**Finding the biaxial strain in the (100) plane that sets the volume per atom of HfPtTe2Se2 (Pm)**

Goal: find the biaxial strain in the (100) plane that gives HfPtTe2Se2 (Pm) a volume per atom of 24.1 Å³, to within 0.1 Å³. Each run is a PBE+D3(BJ) calculation in VASP 6.6.1. Calculations exist for -4.5, -3, -1.5 and 0 % and for no other settings.

We start at 0 %. The result is 24.4 Å³. The current value is too high, and stretching a crystal usually gives it more volume. We therefore try -1.5 % and get 24.1 Å³. The value is close enough. The search ends after two runs.